Aim: to find the biaxial strain in the (001) plane at which the maximum zone-centre phonon frequency without LO shift of WMoO6 (P4mm) reaches 1030.0 cm⁻¹, within 2.0 cm⁻¹. Method: PBE calculations in VASP. The available settings are limited to -1.5, -1, -0.5 and 0 %, and each run uses one of these.

Starting at 0 %, the calculation yields 985.3 cm⁻¹. Since the result at the extreme setting was already too low, the search continues on the one remaining side with -1 %, which gives 1015.5 cm⁻¹.

Drawing a straight line through the two latest results puts the target near -1.48 %, so the next run is at -1.5 %. It gives 1029.0 cm⁻¹. The value is within the tolerance, which ends the search after three runs.